Choosing among crystals that contain selenium by their maximum zone-centre phonon frequencies without LO shift

The task is to find, among 14 crystals that contain selenium, one whose maximum zone-centre phonon frequency without LO shift is 354.7 cm⁻¹ to within 9.0 cm⁻¹. Each candidate is calculated separately with r2SCAN+D3(BJ) in GPAW. We already know the mean atomic mass of each candidate. The values are these:

| candidate | structure | mean atomic mass (u) |
|---|---|---|
| GeSn2Se6 | P-31m | 87.10 |
| Na4SeS | P4/mmm | 33.83 |
| WTeSe | P-3m1 | 130.14 |
| Na2Ag2TeSe | P4mm | 78.05 |
| GaSe | P-6m2 | 74.35 |
| In2SeS | P-6m2 | 85.17 |
| Ga2TeSe | R3m | 86.50 |
| AlSe | C2/m | 52.98 |
| GaSe | R3m | 74.35 |
| AlSe | P-6m2 | 52.98 |
| Zn3HgSe2S2 | P3m1 | 77.35 |
| Ga2SeS | P-6m2 | 62.62 |
| SeC | Pnma | 45.49 |
| Al2TeSe | P6_3mc | 65.13 |

In crystals that contain selenium, as earlier results show, the maximum zone-centre phonon frequency without LO shift is mostly lower where the mean atomic mass is higher. This points to which candidate to take.

For the first candidate, GeSn2Se6, the calculation gives 268.9 cm⁻¹. This is too low, so the next candidate should have a lower mean atomic mass: Na2Ag2TeSe, with 78.05 u. It gives 177.9 cm⁻¹. The rule of thumb fails for Na2Ag2TeSe, whose result moved away from the target. So the mean atomic mass is not the whole story. We continue the search. Since the value is too low, we choose AlSe (C2/m), whose mean atomic mass is lower, at 52.98 u. Its result is 471.6 cm⁻¹. A linear estimate based on the last two results points to a mean atomic mass of about 62.96 u. We take Ga2SeS, whose mean atomic mass of 62.62 u is closest among those left, and get 359.5 cm⁻¹. Since this result lies within the tolerance, this crystal is the one sought.